The following question is considered: at which biaxial strain in the (001) plane is a mean nearest-neighbour distance of 2.453 Å obtained for AlAs (zinc blende), within 0.001 Å? It is answered by calculations with LDA in GPAW 26.7.0. The settings open to calculation are restricted to -1.5, -0.75, 0, +0.75 and +1.5 %.

A value of 2.441 Å results from the first run, at 0 %. The value obtained so far is too low. Since stretching a crystal usually moves its atoms apart, the next run is made at +1.5 %, which gives 2.453 Å. Since this falls within the tolerance, the search is complete, two runs having been made.